# Adjustment of number of layers to obtain a prescribed energy above the bulk for P (Cmce)

It is to be determined at which number of layers the energy above the bulk of P (Cmce) reaches 0.656 J/m², within 0.004 J/m². This is answered by calculations with PBE+D3(BJ) in GPAW 26.7.0. The available settings are limited to 1, 2, 3 and 5 layers, and no runs are possible at other values.

Starting at 1 layer, the first result is 0.583 J/m².

The first run was made at the extreme setting of the range, and the value obtained there was too low. Only settings on one side remain, so 3 layers is run next. It gives 0.655 J/m².

This is within the tolerance around the target of 0.656 J/m², and the search is ended after two runs.